Reaching a target formation energy in Ga4As3P (P-43m) by adjusting the share of As replaced by Sb

This section asks what share of As replaced by Sb brings the formation energy of Ga4As3P (P-43m) to -0.3317 eV/atom. A tolerance of 0.0200 eV/atom applies, and the calculations use PBE in Quantum ESPRESSO 7.5. No settings other than 0, 33.3, 66.7 and 100 % can be run.

At 0 %, the first calculation gives -0.3629 eV/atom. The opening run, at an outermost setting, returned a value below the target. All remaining candidates lie on one side of it. The search continues with 66.7 %, which gives -0.2246 eV/atom. The results at 0 % and 66.7 % bracket the target. A run at 33.3 %, which lies between them, gives -0.2834 eV/atom. A linear interpolation between the results for 0 % and 33.3 % reaches the target of -0.3317 eV/atom at about 13 %. That point lies between two available settings. Neither of them meets the tolerance. The closest result is -0.3629 eV/atom, for 0 %.